The question is which of 10 crystals that contain titanium has a formation energy of -2.3990 eV/atom, within 0.1000 eV/atom. The formation energy is calculated with MACE-MPA-0 in MACE 0.3.16, one candidate at a time.

Earlier calculations give the mean nearest-neighbour distance of each candidate, listed in the table below.

```
candidate           mean nearest-neighbour distance (Å)
Ti2AlBiO6 (P4/mmm)                                2.128
TiNbMo2N4 (Pmmm)                                  2.115
Hf2TiTaSi4 (Pmmm)                                 2.626
Ti2AlGa3O9 (P-3m1)                                1.938
TiTaSi2Ge2 (F222)                                 2.607
TiNbAl2 (Cmmm)                                    2.785
LuTiSeO6 (P312)                                   1.981
La2TiZnO6 (R-3)                                   2.068
ZrHfTiNbO8 (Pm)                                   2.010
TiNbCN (I-4m2)                                    2.156
```

Earlier results for crystals that contain titanium show that those with a larger mean nearest-neighbour distance mostly have a higher formation energy, and this guides the choice of candidates.

For TiNbAl2, the first candidate, the result is -0.3743 eV/atom.

A value that is too high calls for a smaller mean nearest-neighbour distance, so TiNbCN, whose mean nearest-neighbour distance is 2.156 Å, is calculated next, giving -1.1000 eV/atom.

Since the result exceeds the target, the next choice is LuTiSeO6, whose mean nearest-neighbour distance of 1.981 Å is smaller. It yields -2.3817 eV/atom.

The search therefore ends here, with this crystal as the one sought.